Selecting from crystals of four elements by volume per atom

Which of 12 crystals of four elements has a volume per atom of 21.2 Å³, to within 0.7 Å³? We calculate the volume per atom with LDA in CP2K 2026.2, one candidate at a time. For each candidate the mean atomic mass is known in advance, as shown in the following table.

```
candidate,structure,mean atomic mass (u)
SnPb2TeS2,Imm2,121
Al3GaSb2As2,P3m1,68
AlGaAg2Se4,I-4,79
CdSnTeSe,P4mm,109
Zn3Hg2SeS4,Imm2,80
AlGaIn2N4,P-42m,48
La2ZnNiO6,R-3,50
SiPbN2F2,Cmmm,50
ScBiSb2Te6,R3m,126
Sc3InSe3S3,R3m,58
Ga3In5Te3Se5,Cm,98
AlGe2SbTe5,P3m1,104
```

The choice is guided by what earlier results show for crystals of four elements, namely that a higher mean atomic mass mostly comes with a larger volume per atom.

We calculate CdSnTeSe first and obtain 26.3 Å³. The value exceeds the target, so we turn to a crystal with a lower mean atomic mass. For AlGaAg2Se4, at 79 u, the result is 23.6 Å³. Too high. The next candidate, Al3GaSb2As2, has a lower mean atomic mass (68 u) and gives 25.2 Å³. Here the rule of thumb fails, since Al3GaSb2As2 moves the result away from the target. We bear in mind that the mean atomic mass is not all that counts and continue. To bring the value down, we pick SiPbN2F2, whose mean atomic mass of 50 u is lower. This yields 11.6 Å³. A straight line through the last two results puts the target at a mean atomic mass of about 63 u. Of the candidates left, Sc3InSe3S3 comes nearest (58 u), and it gives 21.8 Å³. So this crystal is the answer, matching 21.2 Å³ closely enough.